My aim in this section is to find the biaxial strain in the (11-20) plane at which Al3SbAs2 (P3m1) attains a density of 3.990 g/cm³, to within 0.020 g/cm³. The calculations were done with PBE, using GPAW 26.7.0. The available data are limited to the settings -4.5, -3, -1.5 and 0 %.

I started the search at 0 %, where the value comes out as 3.802 g/cm³. The search has so far produced a value that is too low. As stretching a crystal usually lowers its density, the setting to try next is -1.5 %. Its result is 3.881 g/cm³. Drawing a straight line through the two most recent points, I expect the target at about -3.6 %. The nearest setting I can use is -3 %, giving 3.959 g/cm³. That step was in the right direction but too short. The next run, further on at -4.5 %, gives 4.036 g/cm³. Between -4.5 % and -3 %, which are adjacent among the available settings, the result passes through 3.990 g/cm³, but neither setting gives a value within the tolerance. I therefore report -3 % as the closest, with 3.959 g/cm³. Linear interpolation places the target at about -3.6 %.